So, for Ga3AsP2 (P3m1): which biaxial strain in the (0001) plane brings its density to 4.700 g/cm³, to within 0.010 g/cm³? We'll work it out with PBEsol, using VASP 6.6.1. Keep in mind that the choices are -1.6, -0.8, 0, +0.8 and +1.6 %. We can't do a run at any other setting.

Starting at 0 %, we get 4.580 g/cm³.

The value so far is too low, and we know that stretching a crystal usually lowers its density. That points us to -1.6 %, which gives 4.694 g/cm³. So we're within the tolerance, and that ends the search.